We want a crystal with a mean nearest-neighbour distance of 2.514 Å, to within 0.030 Å, from a list of 12 crystals of space group P3m1. The calculations, with SevenNet-l3i5 in SevenNet, go one candidate at a time. We already know the mean atomic mass of all candidates. The table lists it.

```json
[
  {"candidate": "TiNbAl2Co8", "mean atomic mass (u)": 55.52},
  {"candidate": "AlInAsP", "mean atomic mass (u)": 61.92},
  {"candidate": "CsRbGeF6", "mean atomic mass (u)": 45.00},
  {"candidate": "Ni3PtSiSn", "mean atomic mass (u)": 86.33},
  {"candidate": "In2CoSn", "mean atomic mass (u)": 101.82},
  {"candidate": "La5AlO9", "mean atomic mass (u)": 57.70},
  {"candidate": "Si7Ge4PbC4", "mean atomic mass (u)": 46.40},
  {"candidate": "CuAuSn2", "mean atomic mass (u)": 124.48},
  {"candidate": "In2NiSn", "mean atomic mass (u)": 101.76},
  {"candidate": "Cr2WMoN4", "mean atomic mass (u)": 54.98},
  {"candidate": "Si7Ge4SnC4", "mean atomic mass (u)": 40.87},
  {"candidate": "Ti3Mo3Si2C4", "mean atomic mass (u)": 44.64}
]
```

Previous results for crystals of space group P3m1 point to a pattern. Those with a higher mean atomic mass tend to have a larger mean nearest-neighbour distance, and this pattern steers the search.

We start with Si7Ge4SnC4. Its mean nearest-neighbour distance is 2.072 Å. Since the value falls short, the search moves to Ni3PtSiSn, whose mean atomic mass of 86.33 u is higher. It gives 2.428 Å. A straight line through the last two results puts the target at a mean atomic mass of about 97.31 u. Of the candidates left, In2NiSn comes nearest (101.76 u), and it gives 2.795 Å. That is where the search ends without a match. Judging by the results so far and the rule that guided the search, the crystal we are after should have a mean atomic mass between 86.33 u and 101.76 u, yet none of the candidates not yet tried falls in that range. The closest result, 2.428 Å, came from Ni3PtSiSn.